Which of 12 crystals that contain tantalum has a formation energy of -0.44 eV/atom, within 0.10 eV/atom? We calculate the formation energy one candidate at a time with HSE06 in the unnamed code.

For each candidate, the volume per atom has already been calculated, and these values are collected in the following table.

```
candidate,volume per atom (Å³)
Ti2TaPd3Ge3 (Amm2),15.499
Ba2TiTaO6 (Fm-3m),13.146
TaAl5 (R32),16.104
TaVO5 (P-1),11.139
HfTa3Si2 (Fmm2),16.543
LuTaO4 (Cmc2_1),13.094
Ta2RuCN2 (Pm),11.243
Ti6Ta (I4/mmm),17.457
TaZn2N3 (Cmc2_1),12.703
TiTaSi3Ge (C2),14.550
TaAg4 (I4/m),17.267
Ta2Pd5Ir5 (P2/c),14.797
```

Among crystals that contain tantalum, a larger volume per atom has mostly gone with a higher formation energy in earlier results, which helped direct the search. We begin with TaAl5, which gives -0.24 eV/atom. The value exceeds the target, so the next candidate has a smaller volume per atom. This is Ta2Pd5Ir5, with 14.797 Å³, and it gives -0.43 eV/atom. Its value matches the target of -0.44 eV/atom within the tolerance, so this crystal is the one the search was looking for.